Suppose we need the electron affinity of PbSe (rock salt) to be 3.06 eV, to within 0.03 eV. At which thickness of a film with (110) faces does that happen? Calculations with HSE06 in VASP can tell us. The structures used here were relaxed beforehand with a different method, PBE. In this tutorial, the only settings we can run are 4.4, 8.8, 13.2 and 17.6 Å.

Our first try is at 13.2 Å, and it gives 3.58 eV.

That is too high. With only one run, we do not yet know which way to go, so a second run is made at 4.4 Å. It gives 3.05 eV. That is within the tolerance of the target, so the search is finished.